The aim was to find which of 10 crystals that contain zinc had a formation energy of −1.33 eV/atom, within 0.04 eV/atom. The formation energy was calculated with SevenNet-l3i5 in SevenNet for one candidate at a time.

The table below gives the volume per atom of every candidate, as known from previous calculations.

| candidate | structure | volume per atom (Å³) |
|---|---|---|
| Zn2SeO | Cmmm | 18.198 |
| MgZn4Te5 | R3m | 30.538 |
| ZnSO4 | F-43m | 20.130 |
| Mg3ZnO4 | Pmm2 | 11.502 |
| ZnCdGeSnO6 | R3 | 11.918 |
| MgZn4CdO6 | Cm | 13.069 |
| Rb2ZnPtCl6 | P-3m1 | 26.865 |
| Mg2Zn2HgTe5 | R3m | 33.029 |
| ZnTe | wurtzite | 29.664 |
| ZnNiCu2 | P4/mmm | 11.919 |

Earlier work on crystals that contain zinc had shown a general tendency for a larger volume per atom to accompany a higher formation energy, and the search followed this tendency.

The first candidate was MgZn4Te5, whose formation energy came out as −0.56 eV/atom. Being too high, the result led to the choice of ZnSO4, a crystal with a smaller volume per atom of 20.130 Å³, which yielded −1.35 eV/atom. The crystal was therefore the one sought, and the search concluded.